Matching a required electron affinity within films that contain oxygen

Which of 12 films that contain oxygen has an electron affinity of 2.6 eV, within 0.1 eV? Electron affinity is calculated for one candidate at a time with PBE in SIESTA 5.4.2. Before the property calculations, each structure was relaxed with LDA. The band gap of each candidate is known from earlier calculations:

```
candidate        crystal structure    film  band gap (eV)
SiPbO4(100)                 Pmn2_1   6.0 Å          0.361
SiO2(110)                      I-4   6.2 Å          3.618
ZrTiO4(100)                   P2_1   9.7 Å          2.563
SnSiO4(010)                   Cmmm  15.9 Å          1.655
LaYO3(11-20)                 P-3m1   7.5 Å          3.196
HfWO4(001)                  P2_1/c   5.1 Å          1.018
CaMoO4(001)                 I4_1/a   5.5 Å          3.615
Mg3Zn2O5(100)                 C2/m  17.1 Å          0.162
ScZnAlO4(11-20)                R3m   4.8 Å          3.118
HfTiO4(100)                P-42_1m   9.3 Å          3.043
ScAlO3(11-20)                  R3c  10.1 Å          3.983
CdO(10-10)                wurtzite   9.3 Å          0.429
```

Trend used for selection, valid for films that contain oxygen: a larger band gap usually goes with a smaller electron affinity, according to earlier results. First calculated: CdO(10-10), with an electron affinity of 5.1 eV. This is too high, so a crystal with a larger band gap is next: ZrTiO4(100), with 2.563 eV. It gives 4.4 eV. Since the value is above the target, ScAlO3(11-20) is chosen for its larger band gap (3.983 eV). Result: 2.5 eV. This crystal is the one that was looked for.